We want the in-plane stress of W3MoTe6Se2 (Pm) to come to −0.912 GPa, within 0.200 GPa, and ask which biaxial strain in the (001) plane achieves this. The answer comes from PBE+D3(BJ) calculations in GPAW. Only the settings -1, -0.5, +0.5 and +1 % are open to calculation, and no values in between can be tried.

The search opens with a run at +0.5 %, which gives 0.762 GPa. So far the value is too high. Physics gives a clear hint here: more stretching needs more tensile stress. Following that hint, we move to −1 % and obtain −1.717 GPa. Drawing a straight line through the last two results, we expect the target at roughly −0.51 %. We run at −0.5 %, the closest available setting, and obtain −0.827 GPa. This is within the tolerance, and the search ends here after three runs.

The following table summarizes each run described so far, keeping the order in which they were made.

```
strain (%)  in-plane stress (GPa)
0.5                         0.762
−1                         −1.717
−0.5                       −0.827
```